## Tuning the band gap of Ge3Sn5O8 (P4mm) by changing the biaxial strain in the (001) plane

For Ge3Sn5O8 (P4mm), we looked for the biaxial strain in the (001) plane at which the band gap was 0.42 eV, give or take 0.01 eV. We ran rev-vdW-DF2 in VASP at one setting after another. We restricted ourselves to -0.75, 0, +0.75 and +1.5 %, because no calculations could be carried out at any other setting.

At 0 %, the first calculation gave 0.50 eV. We were above the target and did not yet know the direction, so we tested +1.5 %. The result was 0.63 eV. The last two runs defined a straight line, which met the target at about −0.92 %. We chose −0.75 % as the nearest setting, and it gave 0.43 eV. Since this was close enough to the target of 0.42 eV, no further runs were needed.